The task is to find the strain along [1-100] under uniaxial stress at which ZrTaCN (P3m1) has a density of 10.65 g/cm³, to within 0.01 g/cm³. The calculations use PBEsol in Quantum ESPRESSO 7.5. The runs were limited to -2.4, -1.2, 0, +1.2 and +2.4 %, and any answer has to be chosen from among these settings.

Run one is made at 0 %. It gives 10.58 g/cm³. The value so far is too low. Since stretching a crystal usually lowers its density, the next setting to try is −2.4 %, which gives 10.72 g/cm³. Drawing a straight line through the last two points gives about −1.2 % for the target. The nearest setting we can use is −1.2 %. It gives 10.65 g/cm³. This is close enough to 10.65 g/cm³ to stop, after three runs in total.